Which of 12 crystals that contain molybdenum has a quasiparticle mass enhancement of 1.308, within 0.020? I worked through them one at a time with PBEsol+DMFT calculations in w2dynamics. The crystal structures come from a prior PBEsol relaxation. DMFT describes the paramagnet at 600 K.

I collected the maximum instantaneous d-shell moment of the candidates from earlier calculations in this table:

```
candidate   structure  max. instantaneous moment of a d shell (μB)
Ga6Mo           Fm-3m                                          1.8
RuMo             Pmma                                          1.8
Co3Mo        P6_3/mmc                                          1.8
AgPtMo6          Pm-3                                          1.8
V3Mo           P4/mmm                                          1.9
Mo3Ge           Pm-3n                                          1.7
MoC         NiAs type                                          1.7
NbMo        CsCl type                                          1.8
Fe3Mo      Cu3Au type                                          1.9
WMoSi2C4         P3m1                                          1.7
MoCS           Cmc2_1                                          1.7
W3MoN4           P3m1                                          1.7
```

In earlier results for crystals that contain molybdenum, the ones with a larger maximum instantaneous d-shell moment mostly had a larger quasiparticle mass enhancement, which is what I used here.

I started with Ga6Mo, which gives 1.089. That is too low. The next candidate has a larger maximum instantaneous d-shell moment. It is V3Mo, at 1.9 μB, and it gives 1.298. So this crystal is the answer, after two runs.